At which pressure does the lattice parameter a of In2SbF (P-6m2) come to 3.27 Å, within 0.01 Å? To answer this, rev-vdW-DF2 calculations are run in VASP 6.6.1 at several settings. The set of settings for which runs can be carried out is fixed to 0, 1, 2 and 4 GPa.

A first run is made at 0 GPa. It gives 3.31 Å.
So far the value is too high. It is known that pressure usually shortens the lattice parameters, and this points to 2 GPa as the next setting. The run there returns 3.25 Å.
A linear estimate from the last two results places the target near 1.3 GPa. The next run is therefore at 1 GPa, the closest setting available, and it gives 3.28 Å.
This result is within the tolerance, so the search ends here.